The task is to find the strain along [100] under uniaxial stress at which Ta3W2 (Fmmm) has a volume per atom of 16.622 Å³, within 0.007 Å³. Each trial is a PBEsol calculation in the unnamed plane-wave code. Runs are available at -3, -2, -1 and 0 % only, so the answer must be sought among these settings.

Starting at 0 %, the result is 16.762 Å³. Our value is too high at this stage. Since stretching a crystal usually gives it more volume, the next setting to try is -2 %, and it gives 16.670 Å³. A straight line through the last two runs reaches the target at about -3.0 %. The nearest available setting is -3 %, which gives 16.626 Å³. This lies within the tolerance, so we are finished after three runs.